**Searching crystals that contain magnesium for a target density**

We seek, among 13 crystals that contain magnesium, a crystal whose density equals 3.231 g/cm³ to within 0.200 g/cm³. Each candidate is computed in turn with PBE in Quantum ESPRESSO 7.5. Each candidate's mean atomic mass, available beforehand, is tabulated below.

<table>
<tr><th>candidate</th><th>mean atomic mass (u)</th></tr>
<tr><td>Mg2Cd2AgAu (P-6m2)</td><td>96.4</td></tr>
<tr><td>Mg10GeBi (C2)</td><td>43.7</td></tr>
<tr><td>MgCuSb (half-Heusler)</td><td>69.9</td></tr>
<tr><td>CaMg3O4 (Pm-3m)</td><td>22.1</td></tr>
<tr><td>MgV2SnO8 (Amm2)</td><td>31.1</td></tr>
<tr><td>LaMgHg2 (Heusler)</td><td>141.1</td></tr>
<tr><td>MgZn2O3 (Ama2)</td><td>33.8</td></tr>
<tr><td>Mg2SO (P4/mmm)</td><td>24.2</td></tr>
<tr><td>CsMgCl3 (P6_3/mmc)</td><td>52.7</td></tr>
<tr><td>MgHfO3 (cubic perovskite)</td><td>50.2</td></tr>
<tr><td>MgMnZnN3 (Cc)</td><td>31.1</td></tr>
<tr><td>MgPd2PtN3F3 (Pm)</td><td>53.1</td></tr>
<tr><td>MgNb2O6 (P4_2/mnm)</td><td>34.0</td></tr>
</table>

Among crystals that contain magnesium, a higher mean atomic mass has mostly gone with a higher density in earlier results. The choice of candidates follows this trend.

For MgPd2PtN3F3, the first candidate, the calculated density is 6.482 g/cm³. A lower mean atomic mass is needed, and CaMg3O4 (22.1 u) is calculated next, returning 3.344 g/cm³. CaMg3O4 meets the target with 3.344 g/cm³, after two runs.